# A search of crystals that contain lead for a specified elastic constant C13

Which of 9 crystals that contain lead has an elastic constant C13 of 11.93 GPa, within 2.00 GPa? We calculated the elastic constant C13 with PBEsol in VASP 6.6.1, one candidate at a time.

As a starting point, the table below lists the mean nearest-neighbour distance of each candidate as obtained in earlier calculations.

```
candidate           mean nearest-neighbour distance (Å)
MoPbO4 (I4_1/a)                                    1.92
Pb4TeSe2S (P4/mmm)                                 3.00
NaPbO2 (P4/mmm)                                    2.27
Si2PbC3 (P6_3mc)                                   1.93
MgHgPb2As4 (I-4)                                   2.65
Sn2Pb3Se3S2 (R3m)                                  2.96
MgSnPbSe3 (P3m1)                                   2.88
Pb5Se4S (I4/mmm)                                   3.01
BeAg2PbS4 (I-42m)                                  2.26
```

Earlier results for crystals that contain lead show that those with a larger mean nearest-neighbour distance mostly have a lower elastic constant C13. This trend was used to guide the choice among the candidates. The first candidate, MgSnPbSe3, gives an elastic constant C13 of 44.45 GPa. To lower the result, we selected a crystal with a larger mean nearest-neighbour distance: Pb4TeSe2S, at 3.00 Å. Its calculation yields 10.56 GPa. The result lies within the tolerance, and this crystal is therefore the one sought.